### Mg4TeS3 (Pm): band gap controlled by strain along [010] under uniaxial stress

The question is which strain along [010] under uniaxial stress gives Mg4TeS3 (Pm) a band gap of 2.728 eV, allowing 0.008 eV. It is settled by r2SCAN calculations in the unnamed code. Calculations are available only at the following settings: 0, +0.75, +1.5 and +2.25 %.

At +1.5 %, the starting point, the result is 2.782 eV. This is too high. A single run does not show which way to go, so a second run is made at +0.75 %. It gives 2.729 eV. With that, the result lies within the tolerance, and the search stops after two runs.